For HfWO5 (I4mm), which pressure gives a minimum direct gap of 3.314 eV within 0.010 eV? Calculations with HSE06@PBE in GPAW decide. Before these calculations, the structures had been relaxed with PBE. Restriction: the setting is limited to 0, 3, 6 and 9 GPa.

At 0 GPa, the first run gives 3.262 eV. The starting setting was at one end of the range, and it fell short. Hence only settings on the opposite side are left, and 3 GPa is tried next, giving 3.319 eV. That meets the target of 3.314 eV within the tolerance, so no further run is needed. Exact value 3.314 eV: at about 2.74 GPa, by interpolation between runs.